The question is which of 16 crystals of space group Pmm2 has a longitudinal speed of sound of 4.926 km/s, to within 0.200 km/s. The longitudinal speed of sound is calculated for one candidate at a time with PBEsol in VASP. Values of mean nearest-neighbour distance already calculated for the candidates:

| candidate | mean nearest-neighbour distance (Å) |
|---|---|
| Al2In2SbAsP2 | 2.4867 |
| MnCoB4 | 1.8767 |
| In2AsP | 2.5814 |
| Zn4Te3S | 2.4796 |
| Al2Ga2BiSb3 | 2.6675 |
| Mg2Cd4Te5Se | 2.7597 |
| BAsC2 | 1.7505 |
| Ga4SbAs2P | 2.4284 |
| AlGaIn2SbAs3 | 2.5426 |
| Al4As3N | 2.1850 |
| AlNiCuRh | 2.5288 |
| NaZn2TlF6 | 2.1465 |
| GaAl3As4 | 2.4574 |
| YSc2InN4 | 2.2601 |
| AlGaTeS2 | 2.3413 |
| InAgTeSe | 2.6479 |

Among crystals of space group Pmm2, a larger mean nearest-neighbour distance has mostly gone with a lower longitudinal speed of sound in earlier results. The search uses this as a guide.

The first candidate is MnCoB4, and its longitudinal speed of sound comes out as 9.409 km/s. As the result is above the target, the next candidate should have a larger mean nearest-neighbour distance. Al2In2SbAsP2, at 2.4867 Å, comes out at 4.924 km/s. This is the crystal we were looking for, so the search stops here.